## Tuning the volume per atom of HfN (rock salt) by isotropic strain

Which isotropic strain gives HfN (rock salt) a volume per atom of 10.41 Å³, within 0.10 Å³? This is determined with PBE in the unnamed code. The available settings are limited to -3.79, 0, +1.35 and +2.68 %.

Starting at +2.68 % gives 12.73 Å³. The current value is too high. It is known that a stretched lattice has more volume per atom. The next setting is therefore +1.35 %, giving 12.24 Å³. The last two runs, joined by a straight line, put the target at about -3.6 %. The run at -3.79 %, nearest available, gives 10.47 Å³. That is close enough to the target, so the search stops here.